Finding a target minimum direct gap among crystals of three elements

The task here is to find, among 8 crystals of three elements, a crystal whose minimum direct gap is 5.75 eV within 0.20 eV. Each candidate is calculated in turn with revPBE in ABINIT 10.8.3. The crystal structures used here had been relaxed beforehand with PBE+D3(BJ). As a guide, the following table lists the known mean atomic mass of each candidate.

| candidate | mean atomic mass (u) |
|---|---|
| AlHO2 (Pmn2_1) | 15.00 |
| AlHO2 (Cmc2_1) | 15.00 |
| BiSeCl (Pnma) | 107.80 |
| WMoS4 (Pm) | 68.01 |
| AlHO2 (Pmmn) | 15.00 |
| AlHO2 (Pnnm) | 15.00 |
| AlHO2 (Pnma) | 15.00 |
| BiSCl (Pnma) | 92.16 |

The search is guided by a trend seen in earlier results for crystals of three elements, namely that those with a higher mean atomic mass mostly have a smaller minimum direct gap. Starting with BiSeCl, we obtain a minimum direct gap of 1.79 eV. This is too low, so the next candidate should have a lower mean atomic mass. We take AlHO2 (Cmc2_1), with a mean atomic mass of 15.00 u, and obtain 5.69 eV. Since the result falls within the tolerance, the search ends with this crystal.